Using PBEsol in VASP, the maximum gap near the Fermi level is calculated candidate by candidate until one of the 11 point defects in crystals that contain silicon comes within 0.1 eV of 2.4 eV.

The table below lists the distance to the site's neighbours of each candidate, taken from earlier calculations.

```
candidate   crystal structure                      defect  mean distance to neighbours (Å)
Si3N4                  P6_3/m  Ce-doped, cell of 28 atoms                           2.1181
TiSiO4                  F-43m  Nb-doped, cell of 24 atoms                           1.8691
SiSnC2                  P-4m2                     6.25% N                           2.0610
Si2GeSnO8                Cmmm  Sb-doped, cell of 48 atoms                           2.0485
Al2Ga2SiO8                 Cm                     12.5% N                           1.8725
Na2SiO3                Cmc2_1                      25% Zn                           2.4037
Si5PbC6                  P3m1  Al-doped, cell of 36 atoms                           2.0239
ZrSi3O8                    C2   N-doped, cell of 24 atoms                           1.6947
TiSiC2                   P3m1                    11.1% In                           2.1931
Ge2SiN4                 I-42d  Ga-doped, cell of 28 atoms                           1.9079
SrSiO3       cubic perovskite  Sb-doped, cell of 40 atoms                           2.0219
```

Earlier results for point defects in crystals that contain silicon show that those with a larger distance to the site's neighbours mostly have a smaller maximum gap near the Fermi level. This guides the choice of candidates.

A first calculation for Al-doped Si5PbC6 yields a maximum gap near the Fermi level of 1.0 eV. Since the value is below the target, a candidate with a smaller distance to the site's neighbours is chosen: Nb-doped TiSiO4, at 1.8691 Å. Its result is 4.0 eV. Following a straight line through the previous two results, a distance to the site's neighbours of about 1.9517 Å should hit the target. The candidate nearest to that is Ga-doped Ge2SiN4 (1.9079 Å), giving 2.4 eV. This is the crystal that was looked for, so the search ends here.